The goal is to find which of 16 crystals that contain niobium has a mean nearest-neighbour distance of 1.77 Å, within 0.03 Å. The mean nearest-neighbour distance is calculated with PBEsol in GPAW, one candidate at a time. Each candidate has a known mean atomic mass. These values are given below.

| candidate | structure | mean atomic mass (u) |
|---|---|---|
| YNbSi2O8 | I-4 | 30.50 |
| NbAl5Rh4 | P4/mmm | 63.95 |
| Ti2TaNbV4Si8 | Amm2 | 49.88 |
| NbAs | I4_1md | 83.91 |
| NbW2 | CdI2 type | 153.53 |
| Ta2Nb2CN3 | I4/mmm | 75.22 |
| KLiNb2O6 | R3 | 32.78 |
| Ta2NbRuO8 | Cmmm | 56.99 |
| ZrNb2C3 | P-3m1 | 52.18 |
| TaNbAl6 | P4/mmm | 54.47 |
| Sr2NbSbO6 | I4/m | 48.59 |
| NbAlSe2O2 | Cmmm | 51.64 |
| SrTaNb2O6 | Amm2 | 55.04 |
| NbSe2F | Amm2 | 67.46 |
| Nb5SiC6 | P31m | 47.06 |
| AgNbO3 | C2/m | 49.75 |

The choice of candidate follows earlier results. For crystals that contain niobium, the mean atomic mass and the mean nearest-neighbour distance mostly rise together. The first candidate is TaNbAl6. Its mean nearest-neighbour distance comes out as 2.71 Å. This is too high. The next choice is KLiNb2O6, which has a lower mean atomic mass of 32.78 u. Its result is 1.97 Å. This result is too high. So the next candidate should have a lower mean atomic mass. I chose YNbSi2O8, with a mean atomic mass of 30.50 u. It gives 1.75 Å. The target of 1.77 Å is met within the tolerance. The search over crystals took three runs.